We search among 15 crystals that contain cadmium for one with an effective electron mass of 0.450 mₑ. A difference of 0.010 mₑ is allowed. Each candidate is calculated in turn with PBEsol in VASP 6.6.1. For each candidate, earlier calculations provide the band gap. The following table collects them.

```
candidate	structure	band gap (eV)
Cd5PbSe3S3	P3m1	0.899
Cd2HgF6	C2/c	1.880
Mg3CdO4	Pm-3m	1.065
Zn2Cd3Se5	R3m	0.550
Mg2ZnCdTe4	Pm	1.230
Zn3Cd3Te4Se2	Pm	0.331
MgCdF4	P4/mmm	3.783
ZnCd2HgS4	Pc	0.664
Li4Zn3CdAs4	P-43m	0.471
Mg2CdSe2S	Cmc2_1	2.044
Cd4S3O	P-43m	0.312
HfCd2SnO6	P4/m	1.009
MgZnCd4S6	P3m1	1.342
Mg2CdO3	P-3m1	2.020
ZnCd4Te3Se2	Imm2	0.491
```

Earlier results for crystals that contain cadmium show a pattern. Those with a larger band gap mostly have a larger effective electron mass. We use this to choose the next candidate.

1. The search begins with MgZnCd4S6, which gives 0.153 mₑ.
2. This is too low. So we pick a crystal with a larger band gap: MgCdF4, with 3.783 eV. It gives 0.445 mₑ.

This is the crystal we want. It took two runs to find it.